Which biaxial strain in the (001) plane gives Zn3Te2Se (Cmc2_1) a band gap of 1.039 eV, within 0.030 eV? Runs with PBE+D3 in SIESTA settle this. The available settings are 0, +1.5, +3 and +4.5 %. Runs cannot be performed anywhere else.

Run 1 at 0 %: 1.119 eV. The first run, at the outermost setting, gave a value that is too high. With that, the search can only move in one direction. Next comes +3 %, with a result of 0.970 eV.

A linear estimate from the last two runs puts the target near +1.6 %. We take the closest setting, +1.5 %, and obtain 1.102 eV. So no available setting reaches 1.039 eV within the tolerance: +1.5 % and +3 % are neighbours whose results lie on either side of it. We settle on +1.5 %, the closer of the two, with 1.102 eV. By linear interpolation the target corresponds to about +2.2 %.